We look among 13 crystals that contain iridium for one with a density of states near the Fermi level of 0.552 states/eV per atom, within 0.040 states/eV per atom. Each candidate is calculated separately with PBEsol in FLEUR. The table lists the mean atomic mass of the candidates, which is known in advance.

```
candidate           mean atomic mass (u)
CuAgRhIr (P3m1)                   116.64
Ir3Ru4 (R-3m)                     140.13
TiAlCoIr (P4mm)                    81.50
Li3Zr2Ir3B (R3m)                   87.86
Co3Rh2Ir (Cm)                      95.81
CoIr2 (C2/c)                      147.79
AlGaIrRu (P4mm)                    97.50
IrO2 (rutile)                      74.74
Al2Ni2CuIr (P-4m2)                 71.19
CuIr (WC type)                    127.88
Al3Ir (Cu3Au type)                 68.29
ZrIr3 (Cu3Au type)                166.97
PtIr (P-3m1)                      193.65
```

Among crystals that contain iridium, a higher mean atomic mass has so far mostly gone with a higher density of states near the Fermi level. This guides the choice of the next candidate.

For IrO2, the first crystal we calculate, the density of states near the Fermi level is 0.475 states/eV per atom. As the value falls short of the target, the next candidate is chosen with a higher mean atomic mass. This is TiAlCoIr (81.50 u), which yields 0.576 states/eV per atom. This crystal matches the target of 0.552 states/eV per atom, and the search ends after two runs.